# Progress on finding a wanted minimum direct gap among crystals of space group P6_3mc

Which of 11 crystals of space group P6_3mc has a minimum direct gap of 1.9 eV, within 0.1 eV? We calculate the minimum direct gap one candidate at a time with r2SCAN in VASP. The crystal structures come from an earlier relaxation with PBE.

The following table gives the known mean atomic mass for each candidate.

| candidate | mean atomic mass (u) |
|---|---|
| Be2HgS3 | 52.5 |
| Mg6SiO8 | 20.1 |
| AlGa2P3 | 43.2 |
| LiCoO2 | 24.5 |
| AlGa2N3 | 34.7 |
| MgS | 28.2 |
| AlGa2As3 | 65.2 |
| Mg2HgS3 | 57.6 |
| SiGe | 50.4 |
| AlBiO4 | 50.0 |
| AlGa2Sb3 | 88.6 |

The choice follows a trend from earlier results for crystals of space group P6_3mc: where the mean atomic mass is higher, the minimum direct gap is mostly smaller.

1. Our first calculation, for AlGa2N3, yields a minimum direct gap of 2.8 eV.
2. Too high. We therefore turn to Be2HgS3, whose mean atomic mass is higher at 52.5 u, and obtain 1.4 eV.
3. The linear estimate through the last two points is a mean atomic mass of 46.1 u. The nearest candidate still open is AlGa2P3, with 43.2 u. The result is 1.9 eV.

This is the crystal in question, and the search ends after three runs.